Among 8 crystals that contain carbon, which one has a density of 11.198 g/cm³ to within 0.300 g/cm³? We calculate the density with PBE in VASP, taking one candidate at a time.

Before the search begins, the mean atomic mass is known for all candidates. The values are listed below.

| candidate | structure | mean atomic mass (u) |
|---|---|---|
| BaCO3 | Pnma | 39 |
| TiAl3C3 | P6_3/mmc | 24 |
| MoC | WC type | 54 |
| GePb3C6 | Cm | 77 |
| Zr3Hf3CN5 | Cm | 74 |
| HfVC | Pnma | 80 |
| Hf4CS2N | P-31m | 101 |
| TaMoC2 | R-3m | 75 |

For crystals that contain carbon, earlier results indicate that the density is mostly higher where the mean atomic mass is higher. The choice of candidates follows this trend. We begin with TiAl3C3, whose density comes out at 3.531 g/cm³. We are below the target, so a crystal with a higher mean atomic mass comes next. For HfVC, with 80 u, the value is 9.571 g/cm³. A straight line through the last two results puts the target at a mean atomic mass of about 95 u. Of the candidates left, Hf4CS2N comes nearest, at 101 u, and it gives 11.390 g/cm³. This value lies within the tolerance of the target, so this crystal is the one we were looking for.